The question is at which strain along [0001] under uniaxial stress the maximum zone-centre phonon frequency without LO shift of KNbO3 (R3m) reaches 576 cm⁻¹, within 2 cm⁻¹. Calculations with PBE in Quantum ESPRESSO answer it. Only the settings -2, -1, 0, +1 and +2 % are available for runs.

A first run at 0 % gives 585 cm⁻¹.
This is above the target. A second point is needed to see the trend. It is taken at +2 % and gives 606 cm⁻¹.
Drawing a straight line through the last two runs puts the target at about -0.9 %. The run is made at -1 %, as close as possible. It gives 575 cm⁻¹.
This matches the target of 576 cm⁻¹ closely enough. The search ends.